For SiSnPbC (P3m1), the pressure is sought at which a lattice parameter c of 25.9209 Å is obtained, with a tolerance of 0.0500 Å. All runs were carried out with rev-vdW-DF2 in CP2K. Runs are possible at 0, 1.5, 3 and 4.5 GPa only, and no other settings were considered.

The first calculation, at 0 GPa, gives 26.8369 Å. It is known that pressure usually shortens the lattice parameters. With the value so far too high, 3 GPa was therefore calculated next, giving 26.1452 Å. Assuming a linear dependence between the last two points, the target would be reached at about 4.0 GPa. At 4.5 GPa, the nearest setting available, 25.9029 Å is obtained. The target value, 25.9209 Å, is thus reached within the tolerance, and the search was stopped.

For reference, the full sequence of runs is provided in the table that follows.

| pressure (GPa) | c (Å) |
|---|---|
| 0 | 26.8369 |
| 3 | 26.1452 |
| 4.5 | 25.9029 |